Among 9 crystals of two elements, we look for one with a Young's modulus of 107 GPa, within 4 GPa. We calculate candidates one by one with SevenNet-l3i5 in SevenNet 0.13.0. From earlier calculations, each candidate has the following mean nearest-neighbour distance:

| candidate | mean nearest-neighbour distance (Å) |
|---|---|
| Ni2Cu3 (C2/m) | 2.4972 |
| Ge3N4 (Fd-3m) | 1.9458 |
| Mg11Co2 (I-43m) | 2.7922 |
| Cu7Au (P-6m2) | 2.5757 |
| TiC (zinc blende) | 2.0490 |
| Ti5Se4 (I4/m) | 2.5827 |
| Co4Pd (Cmcm) | 2.4141 |
| Al3Co (P4_2/mnm) | 2.3548 |
| CdS (wurtzite) | 2.5713 |

For crystals of two elements, earlier results link a larger mean nearest-neighbour distance to a lower Young's modulus in most cases. We let this steer the search. We begin the search with TiC and obtain 122 GPa. Too high. A larger mean nearest-neighbour distance should help, so we try Al3Co (2.3548 Å) and get 105 GPa. With this crystal the search is complete after two runs, since it is the one we are looking for.